Task: find the pressure that brings the Fermi velocity of NbRuN2 (P3m1) to 5.31 ×10⁵ m/s (tolerance 0.01 ×10⁵ m/s). Method: BLYP, program: SIESTA 5.4.2. The structures used here are those relaxed with PBE. The set of settings for which results can be obtained is limited to 0, 3, 6 and 9 GPa.

First run: 0 GPa, result 5.19 ×10⁵ m/s. The first run, made at the end of the available range, gave too low a value. This leaves the settings on one side only. Of these, 3 GPa is next, and it yields 5.23 ×10⁵ m/s. From the last two runs, a straight line puts the target near 9.0 GPa. Taking the closest setting, 9 GPa, gives 5.31 ×10⁵ m/s. The deviation from the target 5.31 ×10⁵ m/s is within the tolerance. The search ends here.